## Formation energy as a selection criterion for crystals that contain tantalum

The 12 crystals that contain tantalum considered here are calculated one at a time with PBE in GPAW, until one gives a formation energy of −0.173 eV/atom within 0.040 eV/atom.

The volume per atom of each candidate is known from earlier calculations and is listed below.

```
candidate    structure  volume per atom (Å³)
Ti3Ta3Al2C4      P-3m1                  13.1
TaNb2N3         I4/mmm                  10.8
TaNbGe2           R-3m                  18.2
Ta3Nb3Ga4         Amm2                  16.9
TaNbW2            C2/m                  17.0
Ta6SnPb           Pm-3                  19.1
ZrTaC2            R-3m                  12.0
Ta2Nb            P-3m1                  18.2
TaNbTe8           P422                  30.2
TaSi3Ge2C2        Cmm2                  15.9
Ta2Mo            P-3m1                  17.4
TaWSiN            Pmm2                  13.4
```

For crystals that contain tantalum, earlier calculations indicate that the formation energy is mostly higher where the volume per atom is larger. The selection of candidates follows this trend.

For Ta2Nb, the first candidate, the formation energy comes out at −0.005 eV/atom.

With the result above the target, TaSi3Ge2C2 follows, having a volume per atom of 15.9 Å³, which is smaller. Its result is 0.323 eV/atom.

Contrary to the rule of thumb, TaSi3Ge2C2 lies further from the target, which shows that the volume per atom is not all that counts. With the result above the target, TaNb2N3 follows, having a volume per atom of 10.8 Å³, which is smaller. Its result is −0.954 eV/atom.

A linear estimate from the last two results places the target near a volume per atom of 13.9 Å³. The closest remaining candidate is TaWSiN, at 13.4 Å³, which yields −0.182 eV/atom.

That result is within the tolerance, and this crystal is therefore the one sought.